Which of 10 crystals that contain aluminium has a density of 8.83 g/cm³, within 0.09 g/cm³? The density was calculated for one candidate at a time with PET-OMAD-S in UPET. The known mean atomic masses of the candidates are as follows.

| candidate | structure | mean atomic mass (u) |
|---|---|---|
| HfAlTlBi2 | P-4m2 | 165.56 |
| Mg4AlSb | R-3m | 40.99 |
| Al3In | P6_3/mmc | 48.94 |
| Lu2Al8Co | P4/mmm | 56.79 |
| AlIn3Sb2As2 | Cm | 95.60 |
| ZnAl | WC type | 46.18 |
| SrAl2CdSb | P3m1 | 75.15 |
| YSc2Al2N5 | R-3m | 30.28 |
| Zr4AlN3 | P6_3/mmc | 54.24 |
| Al3Ga2In2Sb7 | I-4m2 | 93.03 |

Within crystals that contain aluminium, the mean atomic mass and the density have mostly risen together in earlier results, those with a higher mean atomic mass having a higher density. The next candidate is chosen accordingly. For Mg4AlSb, the first candidate, the calculated density is 2.74 g/cm³. As the result falls short of the target, the search moves to a higher mean atomic mass. The next candidate, HfAlTlBi2 (165.56 u), yields 8.88 g/cm³. Since the value is within the tolerance, this crystal is identified as the one sought, and no further candidates need to be examined.